Here the task is to find which pressure gives AlFe (CsCl type) a density of 6.126 g/cm³, within 0.010 g/cm³, and PBEsol calculations in VASP 6.6.1 do the work. What we have to work with is a fixed set of settings, namely 0, 2.5, 5 and 7.5 GPa.

The first run is at 0 GPa, and it comes out at 5.969 g/cm³. What we have so far is too low. Physics helps here: pressure raises the density. Following that, the next setting is 5 GPa, and it gives 6.119 g/cm³. At 5 GPa the result is 6.119 g/cm³, close enough to 6.126 g/cm³, and the search ends after two runs.